### Search over biaxial strain in the (110) plane for a chosen density of CdCu2SnTe4 (I-42m)

Aim of these runs: find the biaxial strain in the (110) plane at which the density of CdCu2SnTe4 (I-42m) comes to 5.98 g/cm³ within 0.02 g/cm³. Method: PBEsol, program: GPAW. The settings available to me are -2.4, -1.2, 0, +1.2 and +2.4 %, and no others.

I start at +1.2 %, which gives 6.06 g/cm³.

The last result is too high, and stretching a crystal usually lowers its density. I therefore chose +2.4 % as the next setting. Result: 5.98 g/cm³.

That is within the tolerance, so I stop here after two runs.